**Searching among crystals of three elements for a given band gap**

The question was which of 12 crystals of three elements would reach a band gap of 0.990 eV, to within 0.100 eV. To answer it, the band gap was calculated for one candidate after another with revPBE, using FLEUR. For the geometry, structures that had previously been relaxed with PBEsol were used.

The mean atomic mass of each candidate was already known and is listed in the following table.

| candidate | mean atomic mass (u) |
|---|---|
| CdPbO2 (P2_1/m) | 87.9 |
| Cu3AuSn4 (C2/m) | 107.8 |
| Hg4Te3Se (P-43m) | 158.0 |
| GaPt9Sn2 (P-3m1) | 171.9 |
| Al4Sb3As (I-42m) | 68.5 |
| Na6CdBr8 (Fm-3m) | 59.3 |
| CuAg2Sn (P2_1/m) | 99.5 |
| Co2NiCu3 (P-3m1) | 61.2 |
| SiGeO4 (P2_1/c) | 27.5 |
| Ge2TeSe (R-3m) | 88.0 |
| Mg3Zn2O5 (I4/mmm) | 28.4 |
| Pb2SeS (P4/mmm) | 131.4 |

For crystals of three elements, earlier results had shown that a higher mean atomic mass mostly went with a smaller band gap. The next candidate was chosen with this in mind. I started with SiGeO4, which gave 3.096 eV. To bring the value down, a candidate with a higher mean atomic mass was needed. The choice was CuAg2Sn, at 99.5 u, and its result was 0.000 eV. A linear estimate based on the last two results gave a mean atomic mass of about 76.5 u. The closest remaining candidate, Al4Sb3As at 68.5 u, gave 1.139 eV. Since the result was above the target, I moved to a higher mean atomic mass and took CdPbO2 (87.9 u). This gave 1.040 eV. This matched the target of 0.990 eV, and the search was stopped.